# The biaxial strain in the (001) plane at which SiO2 (rutile) reaches a target volume per atom

For SiO2 (rutile), we search for the biaxial strain in the (001) plane at which the volume per atom equals 8.190 Å³ within 0.010 Å³. All runs use PET-OMat-S+D3(BJ) in UPET 0.3.1. Only 0, +0.8, +1.6 and +2.4 % are available as settings for the runs.

The first run, at 0 %, gives 7.904 Å³. The current result is too low. We use the fact that stretching a crystal usually gives it more volume and choose +0.8 % as the next setting. This run gives 7.998 Å³. The last two runs, joined by a straight line, reach the target near +2.43 %. The run at +2.4 %, the nearest setting, returns 8.193 Å³. That is close enough to the target 8.190 Å³, and the search ends. It takes three runs in total.

Below, the runs appear in the order in which we perform them.

| strain (%) | volume per atom (Å³) |
|---|---|
| 0 | 7.904 |
| 0.8 | 7.998 |
| 2.4 | 8.193 |